Which of 11 crystals of the Cu3Au type has a density of 5.08 g/cm³, within 0.30 g/cm³? The density is calculated for one candidate at a time with MACE-MPA-0 in MACE. The table gives the known mean atomic mass of all candidates.

| candidate | mean atomic mass (u) |
|---|---|
| MgGa3 | 58 |
| Fe3Pd | 68 |
| LaPd3 | 115 |
| Co3Mo | 68 |
| Rh3Mo | 101 |
| NbCd3 | 108 |
| CoRh3 | 92 |
| Zn3Au | 98 |
| SrGa3 | 74 |
| TiAg3 | 93 |
| Ir3Mo | 168 |

Among crystals of the Cu3Au type, a higher mean atomic mass has mostly gone together with a higher density in earlier results. The search uses this as a guide.

Starting with Ir3Mo, the calculated density is 19.17 g/cm³. Because the last result exceeds the target, MgGa3 is taken next for its lower mean atomic mass of 58 u. Its result is 5.19 g/cm³. That is within the tolerance, so this is the crystal the search was meant to find.